The aim is to find, among 10 crystals that contain lanthanum, one with a mean nearest-neighbour distance of 2.072 Å (tolerance 0.040 Å). Each candidate is calculated in turn with r2SCAN+rVV10 in VASP 6.6.1.

The mean atomic mass is already known for all candidates:

```
candidate,structure,mean atomic mass (u)
LaGa6,Pm-3m,79.61
LaCuO3,cubic perovskite,50.09
LaAgO3,cubic perovskite,58.96
La2Se3,R-3m,102.95
LaIn,CsCl type,126.86
LaRh3B,Pm-3m,91.69
LaYAl2O6,Imm2,37.78
LaAlO3,Imma,42.78
LaAuO3,cubic perovskite,76.78
LaMgNO,P4/mmm,48.31
```

Earlier results for crystals that contain lanthanum show that those with a higher mean atomic mass mostly have a larger mean nearest-neighbour distance, which guides the choice. First up is La2Se3: 2.948 Å. Since the value is too high, we pick LaCuO3 with its lower mean atomic mass (50.09 u) and obtain 2.075 Å. This lies close enough to the target of 2.072 Å, which makes this crystal the answer.